**Setting the formation energy of SiO2 (P6_3/mmc) by adjusting the share of Si replaced by Ti**

I want the share of Si replaced by Ti at which SiO2 (P6_3/mmc) has a formation energy of -2.7795 eV/atom, to within 0.0050 eV/atom. To find it, I run SevenNet-l3i5+D3(BJ) calculations in SevenNet 0.13.0. The settings available to me are 0, 25, 50, 75 and 100 %, and nothing in between.

The first run, at 75 %, gives -2.8672 eV/atom.

Too low. I need a second run to see which way to move, and at 25 % I obtain -2.7903 eV/atom.

That moved toward the target but fell short. I continue to 0 % and get -2.7789 eV/atom.

The result lies within the tolerance, and I end the search.